This search goes through 9 films with (100) faces that contain oxygen one at a time, calculating the ionisation energy with PBEsol in the unnamed plane-wave code, until one reaches 3.2 eV within 0.2 eV.

For each candidate, the band gap from earlier calculations is as follows:

\begin{tabular}{lrrr}
\hline
candidate & crystal structure & film & band gap (eV) \\
\hline
SrTiO3(100) & I4/mcm & 11.0 Å & 2.550 \\
YNbO4(100) & P2\_1 & 10.2 Å & 2.756 \\
LaScO3(100) & Pnma & 11.5 Å & 3.605 \\
HfSnO4(100) & Cmmm & 6.8 Å & 1.818 \\
TiO2(100) & Pbcn & 9.1 Å & 2.442 \\
ZnGeO3(100) & Pnma & 10.1 Å & 1.546 \\
K4IrO4(100) & I4/m & 7.8 Å & 0.229 \\
Ca4Bi2O(100) & I4/mmm & 9.4 Å & 0.241 \\
Ca2PtO4(100) & Pbam & 11.4 Å & 0.477 \\
\hline
\end{tabular}

Earlier results for films with (100) faces that contain oxygen suggest that the ionisation energy is mostly higher where the band gap is larger, and the search uses this as a guide. Starting with TiO2(100), we obtain 7.8 eV. The value is too high, so the next candidate, K4IrO4(100), has a smaller band gap (0.229 eV). It yields 1.7 eV. Linearly, the target should lie at a band gap of about 0.773 eV. The nearest remaining crystal is Ca2PtO4(100) (0.477 eV), which gives 4.2 eV. A straight line through the last two results puts the target at a band gap of about 0.378 eV. Of those left, Ca4Bi2O(100) comes nearest (0.241 eV), and it gives 3.1 eV. This is the crystal sought, so the search ends here.